A search over the strain along [001] under uniaxial stress for a target volume per atom in LiGaO2 (P4/mmm)

The question here is at which strain along [001] under uniaxial stress the volume per atom of LiGaO2 (P4/mmm) reaches 8.442 Å³, within 0.008 Å³. Calculations with SevenNet-l3i5+D3(BJ) in SevenNet answer it. Keep in mind that we can only run the calculations at -1.6, -0.8, 0, +0.8 and +1.6 %, so the answer has to be one of those settings.

A first run at 0 % gives 8.401 Å³.

The current result is too low, and stretching a crystal usually gives it more volume. Putting those two together, the next setting to try was +0.8 %. It gave 8.438 Å³.

This is close enough to the target of 8.442 Å³, and the search ends after two runs.